### Finding the share of Ge replaced by Si that gives GeSn (R3m) the wanted mean nearest-neighbour distance

Task: find the share of Ge replaced by Si at which the mean nearest-neighbour distance of GeSn (R3m) reaches 2.5945 Å, within 0.0050 Å. We answer this with PET-OMat-S calculations in UPET 0.3.1. Only the settings 0, 40, 60, 80 and 100 % can be used for the runs.

First we calculate at 40 %. This gives 2.6102 Å.

Too high. With only one run, the direction is unknown. So we try 0 % next and get 2.6492 Å.

A linear estimate from the last two runs gives about 56 %. The nearest setting available is 60 %. There we get 2.5943 Å.

This is within the tolerance, so the search ends.